Progress on finding the strain along [110] under uniaxial stress that gives ScHf4N5 (I4/m) the wanted mean nearest-neighbour distance

For ScHf4N5 (I4/m) we set out to find the strain along [110] under uniaxial stress at which its mean nearest-neighbour distance reaches 2.234 Å, within 0.002 Å, by calculation with PBE in VASP. Our runs are restricted to -3, -2, -1 and 0 %, which means any answer must come from among these points.

The first run, at 0 %, gave 2.258 Å. Since stretching a crystal usually moves its atoms apart, and the value found so far was too high, the search shifted to -1 %, where the result was 2.248 Å. Following a straight line through the previous two results, we expected to meet the target at about -2.4 %. The closest available setting, -2 %, gave 2.234 Å. Since this is within the tolerance, the search was complete.